This section determines which biaxial strain in the (001) plane brings the mean nearest-neighbour distance of TaNbV (Imma) to 2.7309 Å within 0.0020 Å, using PBE in GPAW 26.7.0. Calculations are available only at -2.25, -1.5, -0.75 and 0 %.

The search starts at 0 %, where the result is 2.7494 Å. So far the value is too high. It is known that stretching a crystal usually moves its atoms apart. The next run accordingly used -0.75 % and obtained 2.7434 Å. From a linear estimate through the last two points, the target lies at about -2.31 %. The next run therefore uses -2.25 % and gives 2.7119 Å. A straight line through the last two runs reaches the target at about -1.35 %. The nearest available setting is -1.5 %, which gives 2.7307 Å. The search ends at -1.5 % with a value of 2.7307 Å, which lies within the tolerance.